Using PBEsol in GPAW 26.7.0, the biaxial strain in the (001) plane was adjusted from run to run to bring the maximum zone-centre phonon frequency without LO shift of SiGe (I-4m2) to 475 cm⁻¹, within 1 cm⁻¹. The available settings are limited to -2.4, -1.6, -0.8 and 0 %.

A first calculation at 0 % returns 470 cm⁻¹. An undershoot at the very first run, which used the outermost setting, leaves a single direction open. Moving one step in that direction, to -0.8 %, gives 475 cm⁻¹. This is within the tolerance of the target, so the search ends here.